Progress on adjusting strain along [100] under uniaxial stress to bring the volume per atom of Y2Sc4InN7 (Cm) to a target value

At which strain along [100] under uniaxial stress does Y2Sc4InN7 (Cm) reach a volume per atom of 12.205 Å³, within 0.007 Å³? We settle this with PET-OMAD-S calculations done in UPET 0.3.1. We can run the calculation at -2.25, -1.5, -0.75 and 0 %, but not at settings between these values.

A first run at 0 % yields 12.248 Å³.

Our current value was too high. Physics helps here: stretching a crystal usually gives it more volume. That fixes the side of the next setting, −1.5 %, and the run there gave 12.154 Å³.

Drawing a straight line through the last two results puts the target at roughly −0.69 %. The next run was therefore at −0.75 %, the nearest available setting, and gives 12.201 Å³.

That meets the target of 12.205 Å³ within the tolerance, which ends the search after three runs.